## On the choice of biaxial strain in the (001) plane that gives Zn3SeS2 (I-4m2) a desired mean nearest-neighbour distance

We ask what biaxial strain in the (001) plane brings the mean nearest-neighbour distance of Zn3SeS2 (I-4m2) to 2.3647 Å, allowing a deviation of 0.0005 Å. The answer is sought through calculations with Stillinger-Weber in LAMMPS. It should be kept in mind that the available settings are restricted to -1.5, -1, -0.5 and 0 %, and no calculation can be performed between or beyond them.

The search opens with a run at -0.5 %, which gives 2.3678 Å. It is known that stretching a crystal usually moves its atoms apart. With the current value too high, this fixes the side on which the search must continue, and the run with -1.5 % returned 2.3614 Å. A straight line through the last two runs reaches the target at about -0.98 %. The nearest available setting is -1 %, which gives 2.3645 Å. The value is within the tolerance, so the search stops at this point.